The question is which biaxial strain in the (001) plane brings the band gap of BAs (zinc blende) to 0.822 eV, within 0.030 eV. Runs with PBE+D4 in CP2K are used to find it. The available runs cover the settings 0, +1, +2 and +3 %. No other setting can be run.

The search begins at +1 %, which gives 1.020 eV.

Since the value is too high and one run gives no direction, the next run is at 0 %. It yields 1.227 eV.

A straight line through the last two runs reaches the target at about +2.0 %. The nearest available setting is +2 %, which gives 0.822 eV.

With this result, the target of 0.822 eV is met within the tolerance. The search is complete.

All runs are collected in the following table. They appear in the order in which they were carried out.

| strain (%) | band gap (eV) |
|---|---|
| 1 | 1.020 |
| 0 | 1.227 |
| 2 | 0.822 |